Which biaxial strain in the (0001) plane puts the strain normal to the plane of GaInP2 (P3m1) at -0.49 %, allowing 0.10 % either way? Runs with PBEsol in SIESTA provide the answer. The calculations could be run only at -2.4, -1.2, +1.2 and +2.4 %.

The first run, at +2.4 %, gives -1.10 %. A known effect guides the next step: a crystal that is stretched in a plane usually gets thinner across it. The value so far is too low. So the search moves to -1.2 %. That run gives 0.58 %. The last two runs define a straight line. It hits the target at roughly +1.1 %. At +1.2 %, the nearest setting, the value is -0.56 %. That is within the tolerance, so the search ends here.